### Finding the thickness of a film with (110) faces at which GaAs (zinc blende) reaches a target band gap

The aim was to find the thickness of a film with (110) faces that brings the band gap of GaAs (zinc blende) to 1.12 eV, within a tolerance of 0.05 eV, on the basis of HSE06@PBE calculations carried out in GPAW 26.7.0. All calculations were carried out on structures that had been relaxed beforehand using PBE. Runs can be carried out only at 4.1, 10.2, 16.3 and 22.4 Å, with no intermediate settings.

Starting at 4.1 Å, we obtain 2.12 eV. With the first run placed at one end of the range of settings and its result too high, all remaining candidates lie on a single side. Among them, 10.2 Å comes next, and it gives 1.41 eV. This moves toward the target without reaching it, and the next run, further on at 16.3 Å, yields 1.26 eV. The value approaches the target but does not yet reach it. Going further, to 22.4 Å, gives 1.12 eV. This agrees with the target of 1.12 eV within the tolerance, and the search therefore ends here.